**A crystal with a chosen shear modulus from among crystals that contain silver**

This section follows a search among 12 crystals that contain silver for a shear modulus of 45.1 GPa, within 2.0 GPa, in which the candidates are calculated one at a time with PET-OMAD-S in UPET.

Earlier calculations provide the volume per atom for every candidate, as collected below.

| candidate | structure | volume per atom (Å³) |
|---|---|---|
| LiAg | I4_1/amd | 15.5 |
| InCuAg2 | P3m1 | 16.9 |
| AgAuPd6Sn4 | C2/m | 16.9 |
| CuAgPdSb | P3m1 | 17.3 |
| Ag5PdSn2 | Pmm2 | 17.6 |
| Al2CuAg | P-6m2 | 14.7 |
| Ag2HgI4 | P-42m | 36.5 |
| In2AgSn2 | I4/mmm | 23.8 |
| Cs2AgBiI6 | P4/mmm | 43.8 |
| GaAgO2 | R-3m | 11.9 |
| Cu3AgPt2 | Amm2 | 13.5 |
| La2Al6AgAu | P4mm | 20.4 |

Earlier results for crystals that contain silver show that those with a larger volume per atom mostly have a lower shear modulus. This guides the choice among the candidates.

A first calculation, for La2Al6AgAu, gives 39.4 GPa. As the last result is too low, we move to InCuAg2, whose volume per atom is smaller at 16.9 Å³, and obtain 26.4 GPa. With InCuAg2 the result moves away from the target rather than towards it. The volume per atom is thus not all that matters, though it still guides the further search. As the last result is too low, we move to GaAgO2, whose volume per atom is smaller at 11.9 Å³, and obtain 46.2 GPa. The value lies within the tolerance, so this is the crystal the search was meant to find.